This search covers 15 crystals of space group C222. The target is a lattice parameter a of 5.4275 Å, within 0.0400 Å, and each candidate gets its own rigid-ion Morse run in LAMMPS 22 Jul 2025. Each candidate's mean atomic mass is given here:

| candidate | mean atomic mass (u) |
|---|---|
| Si4GeSnO12 | 27.54 |
| MgZn5O6 | 37.27 |
| Ge3SnO8 | 38.72 |
| ZrSi4GeO12 | 26.01 |
| GeSn3O8 | 46.40 |
| ZrGe3O8 | 36.43 |
| Ti2SnO6 | 34.49 |
| ZrTi3O8 | 30.23 |
| MgZn2O3 | 33.84 |
| ZrGe2SnO8 | 40.27 |
| Si2GeO6 | 24.98 |
| Ti4GeSnO12 | 31.93 |
| Zr2GeO6 | 39.01 |
| ZrSi2O6 | 27.04 |
| Zr2TiSnO8 | 39.75 |

For crystals of space group C222, those with a higher mean atomic mass mostly have a larger lattice parameter a. We use this to choose the next candidate.

The first candidate is Ge3SnO8. Its lattice parameter a comes out as 5.2483 Å.

That falls short. A higher mean atomic mass should help, so we take ZrGe2SnO8 with 40.27 u. It yields 5.4601 Å.

This is the crystal we wanted. We stop here.